We search 11 crystals of three elements for a minimum optical phonon frequency of 100 cm⁻¹, within 4 cm⁻¹, with one r2SCAN calculation in the unnamed plane-wave code per candidate.

The volume per atom of each candidate, known from earlier calculations, is listed below.

```
candidate          volume per atom (Å³)
Si10GeC (Cm)                       18.6
LaAg3B2 (P6/mmm)                   16.0
TiZnIr2 (Heusler)                  14.1
GaInO3 (P6_3/mmc)                  11.5
Ga4Sb3P (P-43m)                    26.5
NaTaS3 (R3c)                       21.3
HfSnS4 (Imma)                      23.6
TiAlCu (I4mm)                      14.3
Hf2GeN4 (I-42d)                    12.7
TaAl2Rh (P4/mmm)                   15.1
Sr2VO4 (I4/mmm)                    13.1
```

For crystals of three elements, earlier results indicate that the minimum optical phonon frequency is mostly lower where the volume per atom is larger. This guides the choice. First, TiZnIr2 is calculated, giving 170 cm⁻¹. Too high. The next candidate has a larger volume per atom: NaTaS3, at 21.3 Å³, gives 70 cm⁻¹. A linear estimate from the last two results places the target at a volume per atom of about 19.1 Å³. The closest remaining candidate is Si10GeC, at 18.6 Å³, which gives 112 cm⁻¹. Based on the results so far and the search rule, the wanted crystal should have a volume per atom between 18.6 Å³ and 21.3 Å³, but none of the untried candidates falls in this range. The closest result was that of Si10GeC, 112 cm⁻¹.